At which pressure does the c-axis Drude plasma energy of Ca2N (R-3m) reach 1.002 eV within 0.007 eV? Determined by calculations with PBEsol in the unnamed code. Calculations can be run at 0, 1, 2 and 3 GPa and at no other settings.

Starting at 2 GPa, the result is 1.054 eV. The result is too high, but a single run does not give the direction. At 0 GPa: 0.954 eV. The last two runs, joined by a straight line, put the target near 1.0 GPa. At 1 GPa, the closest setting available: 1.005 eV. The search is complete after three runs, as this result lies within tolerance.